Among 14 sheets that contain tantalum, we look for one whose density of states near the Fermi level is 0.47 states/eV per atom, give or take 0.01 states/eV per atom, using r2SCAN in the unnamed plane-wave code to calculate one candidate after another.

Earlier calculations supply one number per candidate, the mean nearest-neighbour distance:

| candidate | mean nearest-neighbour distance (Å) |
|---|---|
| TaMo3Te8 | 2.74 |
| TaSnS4 | 2.49 |
| TaMo3S8 | 2.41 |
| TaSbBr | 2.74 |
| TiTaMo2Se8 | 2.54 |
| TaMo3Se8 | 2.54 |
| TaMoSe4 | 2.56 |
| TaAsCl | 2.59 |
| TaSnSe4 | 2.62 |
| TaFeSe4 | 2.45 |
| TaWSe2S2 | 2.47 |
| TaSeS | 2.51 |
| Ta2W2MoS10 | 2.42 |
| TaWMo2Se8 | 2.54 |

The search is guided by earlier results for sheets that contain tantalum, in which a larger mean nearest-neighbour distance usually came with a higher density of states near the Fermi level.

Calculated first, TaSnSe4 yields a density of states near the Fermi level of 0.42 states/eV per atom. The result lies below the target. We move to a crystal with a larger mean nearest-neighbour distance, TaMo3Te8 (2.74 Å), and get 0.47 states/eV per atom. This is the crystal the search was looking for, found after two runs.